Searching crystals that contain nitrogen for a target elastic constant C12

The question here is which of 11 crystals that contain nitrogen has an elastic constant C12 of 176.2 GPa, within 6.0 GPa. We calculate the elastic constant C12 one candidate at a time, with MACE-MPA-0 in MACE 0.3.16.

The table below lists the volume per atom of each candidate, taken from earlier calculations.

| candidate | volume per atom (Å³) |
|---|---|
| V3CrMoN5 (P3m1) | 8.918 |
| TiCr3Mo4N8 (P3m1) | 9.428 |
| HfTi2CN2 (P3m1) | 10.555 |
| YGaInN3 (P3m1) | 12.501 |
| TiSnN2 (R-3m) | 12.928 |
| ZrNb2CN2 (P-3m1) | 11.594 |
| Nb3CN2 (P-6m2) | 11.186 |
| MgSnN2 (R3m) | 14.618 |
| HfTiCN (P4/mmm) | 11.018 |
| Mn2FeC6N6 (P-31m) | 13.586 |
| V3Al2MoN2 (P3m1) | 11.857 |

In earlier results for crystals that contain nitrogen, the elastic constant C12 was mostly lower where the volume per atom was larger. We use that to pick the next candidate.

1. First up is TiCr3Mo4N8. The calculation gives an elastic constant C12 of 232.4 GPa.
2. Too high, so we pick a candidate with a larger volume per atom. HfTiCN has 11.018 Å³ and gives 177.2 GPa.

This is the crystal we were looking for, and the search ends here.